The aim was to find which of 11 crystals that contain nitrogen had a density of 3.995 g/cm³, within 0.300 g/cm³. The density was calculated with MACE-MPA-0 in MACE 0.3.16, one candidate at a time.

The table below gave the known mean atomic mass of each candidate.

| candidate | structure | mean atomic mass (u) |
|---|---|---|
| ZrHf3N4 | C2/m | 85 |
| LiYNCl | R3m | 36 |
| LaTaN2O | Fmmm | 73 |
| AlBAsN | P3m1 | 32 |
| Mn2NCl | P-4m2 | 40 |
| Hf2TiVN4 | P2/m | 64 |
| Ca2HN | P-3m1 | 24 |
| Ga2InN3 | P-3m1 | 49 |
| ZrN | WC type | 53 |
| Sc3GaIn2N6 | R3 | 43 |
| HfNb5CN5 | P3m1 | 60 |

For crystals that contain nitrogen, earlier results showed that the density was mostly higher where the mean atomic mass was higher. The search made use of this.

1. The search started with Ca2HN, for which the result was 2.344 g/cm³.
2. A result that low called for a higher mean atomic mass. The next candidate, AlBAsN, with a mean atomic mass of 32 u, gave 4.134 g/cm³.

This crystal met the tolerance, and the search stopped after two runs.